# Matching a wanted elastic constant C11 across crystals of three elements

Which of 12 crystals of three elements has an elastic constant C11 of 277 GPa, within 10 GPa? We calculate the elastic constant C11 for one candidate at a time, with PBE in CP2K 2026.2.

Here is the volume per atom of each candidate, as known from earlier calculations.

```
candidate                  volume per atom (Å³)
LuPtBi (half-Heusler)                      25.1
TaFeSb (half-Heusler)                      17.7
SiPbC2 (P6_3mc)                            14.3
CdSnAs2 (I-42d)                            29.8
CuPtSb (half-Heusler)                      19.7
TaNbP2 (P-6m2)                             16.0
TaNbN2 (P-6m2)                             10.9
WSnTe8 (P422)                              36.3
Sr4Sb2O (I4/mmm)                           31.5
Al2SbAs (P-4m2)                            26.9
Li6BiSb (R-3m)                             18.4
SrTaO3 (cubic perovskite)                  13.3
```

Among crystals of three elements, a larger volume per atom mostly goes with a lower elastic constant C11, as earlier results show. This guides our next pick. Li6BiSb goes first. It gives 79 GPa. This is too low. So we pick a crystal with a smaller volume per atom: TaNbN2, with 10.9 Å³. It gives 611 GPa. The linear estimate gives a volume per atom of about 15.6 Å³. Of the crystals left, TaNbP2 lies nearest, at 16.0 Å³. We get 279 GPa. This is within the tolerance of the target, and the search stops after three runs.